Calculations with PET-MAD-S 1.6, performed in UPET 0.3.1, are used to locate the biaxial strain in the (0001) plane at which TaNbC2 (R-3m) has an in-plane stress of -5.5 GPa, within 1.0 GPa. Within this study, a crystal can be computed at -3, -1.5, +1.5 and +3 % only.

At -3 %, the starting point, the calculation returns -12.1 GPa. It is well established that more stretching needs more tensile stress. As the current result was too low, the setting +1.5 % was the sensible next choice, and it returned 5.1 GPa. On a linear estimate from the last two runs, the target lies near -1.3 %. The nearest setting on offer is -1.5 %, with a result of -5.3 GPa. With this result inside the tolerance, the search is complete after three runs.